Finding the biaxial strain in its plane that gives Mo2SeS3 (single layer) the band gap we want

Here is how I looked for the biaxial strain in its plane that brings the band gap of Mo2SeS3 (single layer) to 1.62 eV, within 0.02 eV. All runs used PBEsol in FLEUR. Runs are possible at -1, -0.5, 0, +0.5 and +1 % and at no setting in between.

First I tried 0 % and got 1.72 eV. Since the value was too high and a single run gives no direction, I tried +1 % next and got 1.59 eV. The target lies between the results at 0 % and +1 %, so I tried +0.5 %, which lies between them. It gave 1.68 eV. Neither of the adjacent settings +0.5 % and +1 % gets within the tolerance, although 1.62 eV lies between what they give. The best of them is +1 %, with 1.59 eV. By linear interpolation the target would be reached at about +0.83 %, which is not one of the available settings.